Among 10 crystals that contain selenium, one with a maximum zone-centre phonon frequency without LO shift of 90.3 cm⁻¹, within 7.0 cm⁻¹, is sought. Calculations use PET-OMAD-S in UPET 0.3.1, one candidate per run. The mean nearest-neighbour distance of each candidate is known from earlier calculations and is listed below.

```
candidate    structure  mean nearest-neighbour distance (Å)
Cd6Te2SeS3        P3m1                                2.588
Mg3CdTe2Se2         Pm                                2.631
GePbTeSe           R3m                                2.918
Pb2SeS          P4/mmm                                3.004
Cd3HgSe4          P3m1                                2.637
Hg5Te4Se           R3m                                2.771
Ti3P2Se3         P-62m                                2.510
CdHg3Te2Se2         Pm                                2.692
SrHfSb2Se2        P4mm                                2.856
Cu2HgSnSeS3         Cm                                2.345
```

For crystals that contain selenium, earlier results link a larger mean nearest-neighbour distance to a lower maximum zone-centre phonon frequency without LO shift in most cases. This trend guides which candidate comes next.

1. First run: SrHfSb2Se2, giving 170.4 cm⁻¹.
2. To bring the value down, Pb2SeS (mean nearest-neighbour distance 3.004 Å, so larger) is tried: 89.8 cm⁻¹.

The target is met within the tolerance, and this crystal ends the search.